The aim is to find the biaxial strain in the (010) plane at which NbW3Se8 (Imm2) attains a density of 9.09 g/cm³ (tolerance 0.03 g/cm³). Calculations with PBE+D3(BJ) in VASP 6.6.1 are used to answer this. Calculations are available only at the following settings: -2, -1, 0, +1 and +2 %.

At +1 %, the initial calculation yields 8.64 g/cm³. At this stage the result is too low. It is known that stretching a crystal usually lowers its density. The search therefore moves to 0 %, where the value is 8.78 g/cm³.

The straight line through the previous two results meets the target at about -2.2 %. Taking the nearest available setting, -2 %, the value obtained is 9.08 g/cm³. The target is thereby reached within the tolerance, which ends the search after a total of three runs.